### Search among crystals of three elements for a target cohesive energy

Target: a cohesive energy of 4.4 eV/atom, within 0.1 eV/atom. Candidates: 14 crystals of three elements. Method: r2SCAN in VASP, one candidate per run. The calculations were performed on structures previously relaxed with HSE06+D3. Known values of the mean atomic mass for all candidates are given in the following table.

```
candidate,structure,mean atomic mass (u)
AuCN,R3m,74.3
InBiS3,R3m,84.0
SiSeS,P2/m,46.4
TeCO,R3m,51.9
AgCN,R3m,44.6
AuCN,P6mm,74.3
SeCO,R3m,35.7
CSO,R3m,20.0
CuCN,R3m,29.9
InBiTe3,R3m,141.3
InBiSe3,R3m,112.1
PNF2,Cmc2_1,20.7
AgCN,P6mm,44.6
CuCN,P6mm,29.9
```

Earlier results for crystals of three elements show that those with a higher mean atomic mass mostly have a lower cohesive energy. This guides the choice of candidates.

CuCN (P6mm) is calculated first and gives 5.1 eV/atom.

Since the value is above the target, TeCO is chosen next for its higher mean atomic mass of 51.9 u. It yields 4.4 eV/atom.

The result matches the target, which identifies this crystal as the one sought and ends the search.